Among 10 crystals of two elements, we look for one whose minimum direct gap is 1.57 eV, give or take 0.20 eV, using LDA in Elk to calculate one candidate after another. All geometries had first been relaxed with rev-vdW-DF2, a different method from the one used here. The mean atomic masses of all candidates are known from the start:

```
candidate  structure  mean atomic mass (u)
PbSe       rock salt                143.09
TeSe2           C2/m                 95.18
CdS           P3_221                 72.23
GaN            P-6m2                 41.87
BN          wurtzite                 12.41
BN             P-6m2                 12.41
BN               R3m                 12.41
HgS           P3_221                116.33
AgCl            Cmcm                 71.66
AlN            P-6m2                 20.49
```

Earlier results for crystals of two elements show that those with a higher mean atomic mass mostly have a smaller minimum direct gap. This guides the choice of the next candidate.

1. Calculated first, HgS yields a minimum direct gap of 1.21 eV.
2. That is too low, so the next candidate should have a lower mean atomic mass: TeSe2, at 95.18 u. It gives 0.76 eV.
3. Here the rule of thumb fails: TeSe2 takes the result away from the target. Clearly the mean atomic mass is not the whole story, and the search goes on. Since the result is too low, the search turns to CdS, whose mean atomic mass is lower at 72.23 u. Its result is 0.92 eV.
4. The result is too low. Aiming higher, we pick a candidate with a lower mean atomic mass, namely AgCl with 71.66 u, and obtain 1.67 eV.

This is the crystal the search was looking for, found after four runs.